Shortest interatomic distance of ZrN (rock salt) as a function of pressure

At which pressure does the shortest interatomic distance of ZrN (rock salt) reach 2.294 Å, within 0.001 Å? Calculations with PBE in the unnamed plane-wave code answer this. Calculations can be done for -2, -1, 0, 0.9, 2.1, 4.5, 9, 15, 22.5 and 30 GPa and for no other setting.

A run at 0 GPa comes first. It gives 2.297 Å.

The current value is too high. The next setting follows from physics, because pressure usually brings the atoms closer together. We choose 15 GPa. It yields 2.257 Å.

By a linear estimate, the target lies at about 1.13 GPa. The next run is at 0.9 GPa, the nearest available setting. It yields 2.295 Å.

The result lies within the tolerance. No further runs are needed.